# Rh (fcc): finding the share of Rh replaced by Cu that gives a chosen bulk modulus

The task is to find the share of Rh replaced by Cu that gives Rh (fcc) a bulk modulus of 155 GPa, to within 6 GPa. The bulk modulus is calculated with PET-OMAD-S in UPET. Runs are possible at 0, 25, 50, 75 and 100 % and at no other setting.

At 50 %, the calculation yields 219 GPa.

The first result is too high. A second run at 100 % is needed to see the trend, and it gives 152 GPa. This lies within the tolerance. The search ends here.